Screening crystals of four elements for a set mean nearest-neighbour distance

Here we ask which of 13 crystals of four elements comes within 0.030 Å of a mean nearest-neighbour distance of 2.258 Å. Calculations with revPBE in SIESTA 5.4.2 are run for one candidate after another.

Here is the mean atomic mass of each candidate, known before the search begins.

| candidate | structure | mean atomic mass (u) |
|---|---|---|
| BaCa2Ti3O9 | Cmmm | 33.67 |
| ZrHfCo4Si4 | Cmmm | 61.78 |
| Mg2ZnCd3O6 | C2/m | 45.60 |
| Li2NbSbO6 | R3 | 32.45 |
| BaCuOF | P4/nmm | 58.97 |
| In2SiGeO7 | C2/m | 40.21 |
| Na2YAuF6 | Fm-3m | 44.58 |
| Hg3TeSeS | P3m1 | 140.07 |
| BaSrTi2O6 | Pmm2 | 41.67 |
| ScAlGa2N4 | P-42m | 33.43 |
| Mg2Zn2TeSe3 | Cm | 67.99 |
| TiSnPb2O6 | Fm-3m | 67.70 |
| TiWCN | R3m | 64.43 |

For crystals of four elements, earlier results point to a simple trend: the mean atomic mass and the mean nearest-neighbour distance tend to rise together, so a higher mean atomic mass mostly means a larger mean nearest-neighbour distance. That trend guides our choice.

We begin with Mg2Zn2TeSe3, which gives 2.596 Å.

The result is above the target. We therefore move to a lower mean atomic mass and try Li2NbSbO6 (32.45 u), which gives 1.998 Å.

A straight line through the last two results puts the target at a mean atomic mass of about 47.90 u. Of the candidates left, Mg2ZnCd3O6 comes nearest (45.60 u), and it gives 2.241 Å.

This is the crystal we were looking for.